Calculations with PET-OMat-S in UPET 0.3.1 are used to identify, among 10 crystals of space group Fm-3m, a crystal with a volume per atom of 12.40 Å³, within 0.40 Å³. Candidates are taken one at a time.

The following table gives the known mean atomic mass of every candidate.

| candidate | mean atomic mass (u) |
|---|---|
| Sc2MnFeO6 | 29.7 |
| K3GaF6 | 30.1 |
| Ba2FeTeO6 | 55.4 |
| Ba2LaNbO6 | 60.2 |
| Rb2TeI6 | 117.8 |
| TaMo3 | 117.2 |
| Ca2ZrFeO6 | 32.3 |
| Sr2ZrTiO6 | 41.0 |
| Cu7Pd | 68.9 |
| YCd3 | 106.5 |

Among crystals of space group Fm-3m, earlier calculations indicate that those with a higher mean atomic mass generally also have a larger volume per atom, and the selection was made on this basis. The search begins with Sr2ZrTiO6, which gives 13.35 Å³. This result is too high, so a crystal with a lower mean atomic mass is taken next: Ca2ZrFeO6, with 32.3 u. It gives 12.57 Å³. Its value lies within the tolerance, and it is thus the crystal sought.